**Search among crystals that contain selenium for a target density**

Which of 9 crystals that contain selenium has a density of 3.726 g/cm³, within 0.100 g/cm³? I calculated the density with PET-MAD-S 1.6 in UPET, one candidate at a time. I already had the mean atomic mass for each candidate, as given below.

```
candidate           mean atomic mass (u)
Hg8Te3Se3S2 (Pm)                     143
Cd2HgTe2Se (Imm2)                    127
MgAg2GeSe4 (I-42m)                    79
SnPb3Se4 (C2/m)                      132
Mg2Zn3Se2S3 (R3m)                     50
SnPb3Te2Se2 (R3m)                    144
MgCuSe2 (P-6m2)                       61
Zn4SeS3 (P3m1)                        55
CuAg2AsSe4 (I-4)                      84
```

Among crystals that contain selenium, earlier results show that those with a higher mean atomic mass mostly have a higher density. I used this to guide the choice.

My first calculation was for Zn4SeS3. The result is 4.452 g/cm³.

The result lies above the target, so the next candidate was Mg2Zn3Se2S3, with a lower mean atomic mass of 50 u. Its result is 3.749 g/cm³.

This crystal meets the target of 3.726 g/cm³, and I ended the search here.